My aim in this section is to find the pressure at which SnSbCl (P3m1) attains a mean nearest-neighbour distance of 2.9219 Å, to within 0.0050 Å. The calculations were done with rVV10, using VASP 6.6.1. The available data are limited to the settings 0, 2, 4 and 6 GPa.

I started the search at 2 GPa, where the value comes out as 2.9546 Å. It is known that pressure usually brings the atoms closer together. With the current value too high, this points me towards 4 GPa, where the result is 2.9232 Å. With this result inside the tolerance, no further runs are needed. The search took two runs.